Using VASP 6.6.1 with B3LYP, we change the pressure for Si2GeN4 (Pm) until its band gap lies within 0.1 eV of 5.5 eV. The calculations use structures relaxed previously with PBEsol. Calculations are limited to the settings 0, 5, 10 and 15 GPa.

At 15 GPa, the first result is 6.0 eV. Since the first run, at an extreme setting, came out too high, the search can only move in one direction. 10 GPa is next and yields 5.9 eV. Right direction, too small a step. The next run is further on, at 0 GPa, and gives 5.5 eV. The result is close enough to 5.5 eV, and the search ends here.